Uniaxial stress of Zr2Sn3Se10 (C2/m) as a function of strain along [010] under uniaxial stress

At which strain along [010] under uniaxial stress does the uniaxial stress of Zr2Sn3Se10 (C2/m) come to -1.1 GPa, within 0.2 GPa? Calculations with rev-vdW-DF2 in VASP 6.6.1 give the answer. Calculations are available only at the following settings: -1.6, -0.8, +0.8 and +1.6 %.

A first calculation at -0.8 % yields -0.8 GPa. Given that the value is too high and that more stretching needs more tensile stress, the appropriate next setting is -1.6 %. It yields -1.6 GPa. The search ends without a match. Between -1.6 % and -0.8 % the result crosses -1.1 GPa, yet both miss the tolerance. -0.8 % comes closest, giving -0.8 GPa. By linear interpolation, the target would be reached near -1.10 %.